## Adjusting share of Hf replaced by Ti to reach a target band gap in HfO2 (P4_2/nmc)

Calculations at the MS2 level in VASP 6.6.1 are used here to find at which share of Hf replaced by Ti the band gap of HfO2 (P4_2/nmc) equals 3.8 eV, within 0.1 eV. Relaxation of the structures had been done with PBEsol before this step. The available settings are 0, 25, 50, 75 and 100 %, and runs at settings in between are not possible.

At 100 %, the first result is 2.8 eV. Too low at the extreme setting means the remaining settings are all on one side. The next run uses 75 % and returns 2.9 eV. Next comes 25 %, further along the same direction, because the last step was too small. The result is 3.7 eV. With this result inside the tolerance, no further runs are needed.